At which thickness of a film with (100) faces does the ionisation energy of TeSe5 (C2) reach 5.80 eV, within 0.02 eV? We answered this with calculations using PBEsol in VASP 6.6.1. The available runs are restricted to 5.3, 10.5, 15.8 and 21 Å, and intermediate settings were not computed.

Starting at 10.5 Å, we obtain 5.70 eV.
As the result is too low and the direction is not yet known, a second run at 15.8 Å followed, giving 5.49 eV.
The value moved away from the target, and the next run was therefore at 5.3 Å, on the opposite side. It gives 5.81 eV.
This lies within the tolerance around the target of 5.80 eV, so the search ends after three runs.